We are looking among 14 point defects in crystals that contain cadmium for one with a substitution energy of -0.653 eV, give or take 0.080 eV. Each candidate is calculated separately with SevenNet-l3i5 in SevenNet 0.13.0. The table shows the change in volume per atom of every candidate, taken from earlier calculations.

| candidate | crystal structure | defect | change in volume (%) |
|---|---|---|---|
| MgZn2Cd2S5 | R3m | Te-doped, cell of 40 atoms | 2.0 |
| Cd3Se2S | P-3m1 | P-doped, cell of 24 atoms | 0.4 |
| ZnCdTe2 | P3m1 | In-doped, cell of 36 atoms | 0.0 |
| GaCdSbSe | R3m | Te-doped, cell of 52 atoms | 0.3 |
| MgCd5Te3Se3 | P3m1 | S-doped, cell of 36 atoms | -2.0 |
| CdO | rock salt | Cl-doped, cell of 32 atoms | 3.3 |
| CdHgTeSe | R3m | Bi-doped, cell of 28 atoms | 1.7 |
| MgCdS2 | P3m1 | In-doped, cell of 36 atoms | 0.3 |
| Ti2CdPb | Pmmm | Mg-doped, cell of 32 atoms | 0.0 |
| Cd2SeS | P3m1 | Ga-doped, cell of 36 atoms | -1.1 |
| Cd2GeSnO6 | R3 | In-doped, cell of 40 atoms | 4.1 |
| Zn2CdSeS2 | P3m1 | Li-doped, cell of 24 atoms | -2.3 |
| CdPbTe2 | R-3m | Sb-doped, cell of 28 atoms | -0.7 |
| Cd5Te4S | R3m | Li-doped, cell of 30 atoms | -1.3 |

For point defects in crystals that contain cadmium, earlier results point to a pattern: when the change in volume per atom is larger, the substitution energy is mostly higher as well. We choose candidates with that in mind.

The first calculation, for Cl-doped CdO, gives a substitution energy of 1.752 eV.

Above the target, so a smaller change in volume per atom is next: S-doped MgCd5Te3Se3 with -2.0 %. Result: -0.510 eV.

A linear estimate through the last two points suggests a change in volume per atom near -2.3 %. Li-doped Zn2CdSeS2, with -2.3 %, is the nearest candidate left, and it gives -0.710 eV.

With -0.710 eV, Li-doped Zn2CdSeS2 is within range of -0.653 eV. That took three runs.